# Sc2TeSe2 (single layer): the biaxial strain in its plane needed for a wanted electron affinity

Using PBEsol in GPAW 26.7.0, I look for the biaxial strain in its plane at which Sc2TeSe2 (single layer) reaches an electron affinity of 4.59 eV, within 0.01 eV. Runs are available at 0, +1.2, +2.4 and +3.6 % and at no other settings.

I start at 0 % and obtain 4.69 eV. My first run used the setting at one end of the range, and its result came out too high. That leaves only settings on one side, so I ran +1.2 % next, which gives 4.66 eV.

A straight line through the last two runs reaches the target at about +4.0 %. The nearest available setting is +3.6 %, which gives 4.59 eV. That is within the tolerance, so the search ends here.

Table of runs, in order of execution:

| strain (%) | electron affinity (eV) |
|---|---|
| 0 | 4.69 |
| 1.2 | 4.66 |
| 3.6 | 4.59 |